Target formation energy: −1.7830 eV/atom, within 0.0700 eV/atom. Candidates: 9 crystals of space group Amm2. Calculated one by one, PBE, Quantum ESPRESSO.

Mean nearest-neighbour distance of the candidates, from earlier calculations:

```
candidate   mean nearest-neighbour distance (Å)
Nb3CN2                                     2.10
CoRu5Mo2                                   2.66
Nb6SiC2N3                                  2.27
TiZnBi2O6                                  1.94
Nb5MoN6                                    2.20
AlGa3Bi2P2                                 2.52
Al4SbAsP2                                  2.45
ScZr2Ru3P3                                 2.54
CaSn2PbO6                                  2.15
```

We pick using a trend seen before in crystals of space group Amm2. Those with a larger mean nearest-neighbour distance mostly have a higher formation energy. The trend is not assumed beyond crystals of space group Amm2.

1. Began with Nb6SiC2N3, which gives −0.5188 eV/atom.
2. The value is too high. With a smaller mean nearest-neighbour distance of 2.10 Å, Nb3CN2 is next and gives −0.8762 eV/atom.
3. Too high. Next comes TiZnBi2O6, whose mean nearest-neighbour distance is smaller at 1.94 Å. Its result is −1.7717 eV/atom.

TiZnBi2O6 meets the target with −1.7717 eV/atom. Done after three runs.